Calculations with PBE+D3(BJ) in SIESTA are used to find the share of Mg replaced by Zn at which MgSiO3 (C2/c) has a band gap of 3.672 eV. A deviation of up to 0.050 eV is accepted. Relaxation of the structures was done earlier, using PBEsol. The search is limited to the settings 0, 25, 50, 75 and 100 %, since runs are possible there and nowhere else.

A first run at 0 % gives 4.682 eV. The first run used a setting at one end of the range, and its result was too high. Only settings on one side of it remain. The next run uses 50 % and gives 4.296 eV. The last step went the right way but not far enough. The next run, further on at 75 %, gives 4.031 eV. The target is still ahead in the same direction. The next run is at 100 %. It gives 3.637 eV. That meets the target within the tolerance, so the search finishes with four runs. Between the runs, the value would be exactly 3.672 eV at about 97.8 %, by interpolation.